## Finding the pressure that gives BaClF (P4/nmm) a target density

At which pressure does the density of BaClF (P4/nmm) come to 4.918 g/cm³, within 0.020 g/cm³? Calculations with PBEsol in Quantum ESPRESSO answer the question. For this question, the data set offers runs at 0, 1.5, 3 and 6 GPa and nowhere else.

A first run at 0 GPa returns 4.664 g/cm³. The current value is too low, and pressure raises the density. The search therefore continues with 3 GPa, where it finds 4.927 g/cm³. This lies within the tolerance, so the search stops. An interpolation between the runs places the exact value of 4.918 g/cm³ near 2.90 GPa.